The question: which of 10 crystals of space group P6_3/mmc that contain carbon has a volume per atom of 12.420 Å³, within 0.200 Å³? We calculate the volume per atom with r2SCAN in GPAW 26.7.0, one candidate at a time.

Each candidate's mean atomic mass is known in advance, and the table lists it.

| candidate | mean atomic mass (u) |
|---|---|
| Hf3C2 | 111.90 |
| Nb2SnC | 79.13 |
| WMo3C4 | 64.97 |
| Zr3Al3C5 | 37.70 |
| Hf2TlC | 143.34 |
| Zr4Al3C6 | 39.84 |
| Nb2GaC | 66.89 |
| Nb2AlC | 56.20 |
| Ta4AlC3 | 98.35 |
| Zr2InC | 77.32 |

We can use a trend from earlier results. For crystals of space group P6_3/mmc that contain carbon, the volume per atom is mostly larger where the mean atomic mass is higher.

1. We begin with Hf3C2, which gives 15.190 Å³.
2. Too high, so we move to a lower mean atomic mass and try Zr2InC (77.32 u), which gives 18.324 Å³.
3. Zr2InC does not follow the rule of thumb, as its result lies further from the target. So the mean atomic mass alone does not settle it, and we continue. Since the result is above the target, we pick Zr3Al3C5, with a lower mean atomic mass of 37.70 u. Result: 12.200 Å³.
4. The last two results, joined by a straight line, suggest a mean atomic mass of about 39.12 u. Nearest among the rest is Zr4Al3C6 with 39.84 u, and it comes out at 12.336 Å³.

This is the crystal we were looking for, found after four runs.